The question for InSb (wurtzite) is at which thickness of a film with (10-10) faces its minimum direct gap reaches 0.93 eV, within 0.05 eV. We answer it with HSE06 calculations in VASP. Before these calculations, the structures had already been relaxed with r2SCAN. The calculations can be done at 4, 8, 11.9 and 15.9 Å and at no other settings.

At 11.9 Å, the starting point, the result is 1.13 eV. This is too high. A single run says nothing about which way the value moves, so we tried 15.9 Å as well and got 0.95 eV. That meets the target of 0.93 eV within the tolerance, which ends the search after two runs.